Target: a band gap of 3.48 eV for Ba4ZrTiSn2O12 (I4/mmm), within 0.02 eV. Setting: biaxial strain in the (100) plane. Method: r2SCANh in VASP. The crystal structures were relaxed with PBEsol beforehand. Calculations are available only at -1, 0, +1 and +2 %.

The first run, at 0 %, gives 3.67 eV. The value lies above the target. A second run, at +2 %, gives 3.26 eV and shows the direction.

A straight line through the last two runs reaches the target at about +0.9 %. The nearest available setting is +1 %. It gives 3.47 eV. The target is reached within the tolerance. In total, three runs were made.